The mean nearest-neighbour distance of GaN (zinc blende) should come to 1.934 Å, within 0.001 Å. Runs with PBEsol in VASP search for the pressure that gives it. The only available settings are 0, 2, 4, 6 and 8 GPa.

The search starts at 8 GPa, which gives 1.922 Å. Because pressure usually brings the atoms closer together, a value that is too low points to 6 GPa as the next setting. It gives 1.928 Å. Drawing a straight line through the last two results puts the target near 4.0 GPa. The closest available setting is 4 GPa, which gives 1.934 Å. This meets the target of 1.934 Å within tolerance, and no further runs are needed.